The aim was to find the strain along [1-100] under uniaxial stress at which the minimum direct gap of SnS2 (CdI2 type) reached 1.515 eV, within 0.020 eV. Calculations with PBE+D3(BJ) in VASP were used. Runs were possible only at -1, 0, +1 and +2 %.

The search started at +1 %, which gave 1.635 eV. Since the result was too high and the direction was not yet known, a run at -1 % was added. It returned 1.836 eV.

The last two results, joined by a straight line, pointed to about +2.2 %. The nearest setting was +2 %, which gave 1.527 eV. That met the target of 1.515 eV within the tolerance, which closed the search.